The question is which of 8 crystals of space group Pnnm has a maximum zone-centre phonon frequency without LO shift of 445 cm⁻¹, within 9 cm⁻¹. I calculate the maximum zone-centre phonon frequency without LO shift with r2SCAN+D4 in the unnamed code, one candidate at a time. The table below lists the volume per atom of each candidate from earlier calculations.

| candidate | volume per atom (Å³) |
|---|---|
| GaS | 22.1 |
| CaCl2 | 27.6 |
| GaSe | 25.8 |
| CaF2 | 15.7 |
| CaI2 | 40.9 |
| CaBr2 | 32.4 |
| AlSe | 26.2 |
| InSe | 26.8 |

Among crystals of space group Pnnm, a larger volume per atom mostly goes with a lower maximum zone-centre phonon frequency without LO shift, according to earlier results. That guides which candidate I try.

I start with GaSe, which gives 303 cm⁻¹. The result falls short, so a crystal with a smaller volume per atom comes next. For CaF2 (15.7 Å³) I get 439 cm⁻¹. This lies within the tolerance, so the search ends with this crystal after two runs.